## Selection among crystals that contain arsenic of a crystal with a prescribed minimum direct gap

Among 16 crystals that contain arsenic, a crystal is sought whose minimum direct gap is 3.3 eV, to within 0.1 eV. For this purpose the minimum direct gap is calculated candidate by candidate with HSE06@PBE using GPAW. The crystal structures had been relaxed beforehand with PBEsol. Values of the mean atomic mass, known beforehand for every candidate, are collected in the following table.

```
candidate    structure  mean atomic mass (u)
Ga5AsP4             Cm                 54.74
Ag3AsO3            R3c                 63.79
Sr2AsI            R-3m                 94.27
Al3Ga3As4P2       P3m1                 54.31
AgAsF4            Cmmm                 43.13
AgAsO2            C2/m                 53.70
AlIn3AsP3         Aem2                 67.41
NaCaAs          P4/nmm                 46.00
RbKY2Cd2As4         Cm                 82.69
BaCa2As2         P-3m1                 73.47
Mg3AsN            Pnma                 32.37
Ga6AsN5           P31m                 46.94
KTlAs2F12          P-1                 38.83
AgAsF4          Pmn2_1                 43.13
Mg4ZnCdAs4          Pm                 57.47
Ba2PbAs2        Cmc2_1                126.34
```

Among crystals that contain arsenic, earlier results indicate that the minimum direct gap is mostly smaller where the mean atomic mass is higher. The candidates are selected with this in mind.

As the first candidate, BaCa2As2 is taken. Its minimum direct gap comes out as 2.3 eV. A crystal with a lower mean atomic mass is needed because the last value is too low. The choice falls on Ga5AsP4 (mean atomic mass 54.74 u), which gives 2.4 eV. The value is too low. The next candidate is therefore KTlAs2F12, whose mean atomic mass is lower, at 38.83 u, and for which 6.4 eV is obtained. If the last two results are joined by a straight line, the target corresponds to a mean atomic mass of about 51.16 u. Among the remaining crystals, AgAsO2, at 53.70 u, lies nearest. It yields 3.3 eV. This crystal is therefore the one that was sought, and the search ends.